**Tuning the band gap of Al4Se3S (P3m1) by biaxial strain in the (0001) plane**

The question for Al4Se3S (P3m1) is which biaxial strain in the (0001) plane puts its band gap at 1.326 eV, allowing 0.010 eV either way. We find out with PBE+D3(BJ) calculations in ABINIT 10.8.3. The settings available for the runs were -1.5, 0, +1.5 and +3 %, and no others.

We start at 0 %, which gives 1.231 eV. This is too low, but a single point does not show the direction, so we make a second run at +3 %. The result is 1.048 eV. Drawing a straight line through the last two results, we expect the target at about −1.6 %. The nearest setting we can use is −1.5 %. It gives 1.331 eV. The result is within the tolerance, so the search is complete after three runs in total.